**Selecting among crystals that contain tantalum by their volumes per atom**

I ask which of 14 crystals that contain tantalum has a volume per atom of 14.689 Å³, within 0.300 Å³, and calculate the volume per atom one candidate at a time with PBEsol in GPAW. I use the known mean atomic mass of the candidates, given below, to guide the search.

| candidate | mean atomic mass (u) |
|---|---|
| TaNb2Ge6 (C222) | 89.2 |
| TaNbCo2Ru2 (Imm2) | 99.0 |
| TaNbW2 (C2/m) | 160.4 |
| ZrTaW (Imma) | 152.0 |
| TaNbW2Si8 (Cmmm) | 72.2 |
| TaRuSi (Ima2) | 103.4 |
| TaGa2Ni (I4/mmm) | 94.8 |
| Ta3AlSi2C5 (Cm) | 62.4 |
| TaMoC2 (Pmm2) | 75.2 |
| TaGaAs (C2) | 108.5 |
| Ta3Pt3SiGe2 (P-6) | 144.6 |
| Ta2MoC3 (P-3m1) | 82.3 |
| TaAs2 (I4/mmm) | 110.3 |
| YTaGa3Ag3 (P-4m2) | 100.3 |

In earlier results for crystals that contain tantalum, candidates with a higher mean atomic mass mostly showed a larger volume per atom. I choose the next candidate accordingly. A first calculation for TaNbCo2Ru2 yields 13.710 Å³. The value lies below the target, so I select TaGaAs, with a higher mean atomic mass of 108.5 u. I find 15.954 Å³. Drawing a straight line through the two most recent results, I place the target at a mean atomic mass of about 103.1 u. Among those left, TaRuSi (103.4 u) lies nearest and gives 14.415 Å³. This crystal matches the target of 14.689 Å³ within the tolerance, so it is the one I was looking for. The search took three runs.